Our task is to find the biaxial strain in the (001) plane at which LaMg (CsCl type) has a mean nearest-neighbour distance of 3.4131 Å, within 0.0010 Å. We shall do this by running PBE calculations in the unnamed plane-wave code. Only the following settings are available for the runs: -3, -2, -1 and 0 %.

Starting at -1 %, we obtain 3.4233 Å. With the value currently too high, we can use the fact that stretching a crystal usually moves its atoms apart. This points us to -2 %, which gives 3.4155 Å. We are getting closer, but not yet there. Going further, to -3 %, gives 3.4095 Å. Neither -3 % nor -2 % gives a result within the tolerance, even though the target of 3.4131 Å lies between them and they are adjacent settings. The closest result is 3.4155 Å, from -2 %. If we join the two results with a straight line, the target is reached at about -2.4 %.

Here, in order, is the full list of runs that we have just worked through.

| strain (%) | mean nearest-neighbour distance (Å) |
|---|---|
| -1 | 3.4233 |
| -2 | 3.4155 |
| -3 | 3.4095 |